This search goes through 11 films that contain aluminium to find a work function of 4.35 eV, within 0.05 eV. We calculate the work function with PBEsol in VASP for one crystal at a time. Earlier calculations provide the following values of the mean nearest-neighbour distance for the candidates.

| candidate | crystal structure | film | mean nearest-neighbour distance (Å) |
|---|---|---|---|
| Al4Ag(10-11) | R-3m | 10.0 Å | 2.689 |
| Al4Ni3(110) | C2/m | 7.2 Å | 2.359 |
| Ta7Al2W5(100) | – | 11 Å, Al at the surface | 2.703 |
| Al2CuRu(110) | P4/mmm | 4.3 Å | 2.542 |
| Al2RhIr(110) | P4/mmm | 10.5 Å | 2.534 |
| LuYMgAl(110) | F-43m | 10.2 Å | 3.080 |
| Al4Ag3(11-20) | R3m | 7.3 Å | 2.690 |
| AlPt(110) | CsCl type | 4.3 Å | 2.599 |
| Al3Cu2Ir(010) | Cmmm | 12.5 Å | 2.563 |
| AlFeCoNi(110) | – | 8 Å, Fe at the surface | 2.397 |
| GaAlSb2(010) | Cm | 11.0 Å | 2.788 |

To choose among the candidates, the search uses what earlier results show for films that contain aluminium, namely that a larger mean nearest-neighbour distance mostly comes with a smaller work function.

We begin with AlFeCoNi(110) and obtain 4.95 eV.

This is too high, so the next candidate has a larger mean nearest-neighbour distance: AlPt(110), with 2.599 Å. It gives 5.03 eV.

With AlPt(110), the result departs from the target despite the rule of thumb, so the mean nearest-neighbour distance alone does not settle it. Since the value is too high, we choose GaAlSb2(010), with a larger mean nearest-neighbour distance of 2.788 Å. The calculation gives 4.32 eV.

With this result, the search has found the crystal it needs.